We want the pressure at which the change in volume per atom of NiCu2Ag3Sn2 (R3m) reaches -9.8 %, within 0.3 %. PBEsol calculations in VASP answer this. Only a fixed set of settings is available: 4, 8, 12 and 16 GPa.

We start at 12 GPa. The result is -7.9 %.

The value is too high. One run does not show which way to go, so we try 16 GPa. It gives -9.8 %. That is close enough to -9.8 %, and we stop here after two runs.